### Screening of films that contain zinc for a chosen band gap

I wanted to find which of 11 films that contain zinc has a band gap of 1.470 eV, within 0.080 eV, calculating the band gap for one candidate at a time with PBEsol in the unnamed code.

From earlier calculations I already have the mean nearest-neighbour distance for every candidate, as shown in the following table.

```
candidate           crystal structure                     film  mean nearest-neighbour distance (Å)
Th2Zn3Cd3(0001)                     –  10 Å, Zn at the surface                               2.8562
Mn2ZnS3(001)                     Immm                   21.4 Å                               2.4355
Th3LaZn2(110)                    Fmm2                    7.3 Å                               2.9658
ZnCd4Te4Se(100)                 I-4m2                    6.7 Å                               2.6736
Zn2CdTe3(100)                   I-4m2                    4.4 Å                               2.5923
Zr6ZnSb2(10-10)                 P-62m                   19.8 Å                               2.8225
Mg2Zn3CdO6(10-10)                P31m                   14.9 Å                               1.9557
MgZnHgTe3(11-20)                 P3m1                    9.0 Å                               2.6734
Zn2Cu2AgAuPt2(110)                  –   9 Å, Au at the surface                               2.5958
Zn2SiO4(010)                     Pbam                    9.4 Å                               1.8290
ZnMoO4(110)                      P2/c                    7.2 Å                               1.8052
```

Earlier results for films that contain zinc show that those with a larger mean nearest-neighbour distance mostly have a smaller band gap. I use this to guide the choice.

I started with Zr6ZnSb2(10-10) and obtained 0.000 eV.

To bring the value up, I picked Mn2ZnS3(001), with a smaller mean nearest-neighbour distance (2.4355 Å), and got 0.000 eV.

Since the value falls short of the target, I took ZnMoO4(110), whose mean nearest-neighbour distance is smaller at 1.8052 Å. The result was 2.433 eV.

Linear estimate: mean nearest-neighbour distance of about 2.0547 Å. Nearest remaining candidate: Mg2Zn3CdO6(10-10), 1.9557 Å. Result: 1.425 eV.

With this result inside the tolerance, I have found the crystal, after four runs.